Finding the share of B replaced by Al that gives BP (zinc blende) a target volume per atom

Using SevenNet-l3i5 in SevenNet 0.13.0, we looked for the share of B replaced by Al at which the volume per atom of BP (zinc blende) equals 17.976 Å³ to within 0.500 Å³. The settings open to us are 0, 25, 50, 75 and 100 %, and no runs are possible in between.

A first run at 50 % comes out at 14.862 Å³. This is too low, and a single run does not tell us which way to go, so a second run is made at 25 %. It gives 12.938 Å³.

Drawing a straight line through the last two results puts the target near 90 %, so we run at 100 %, the closest setting available, and get 20.798 Å³. From a straight line through the previous two points, the target should lie at roughly 73 %. Running at the nearest setting, 75 %, gives 17.736 Å³. This meets the tolerance, and the search is finished.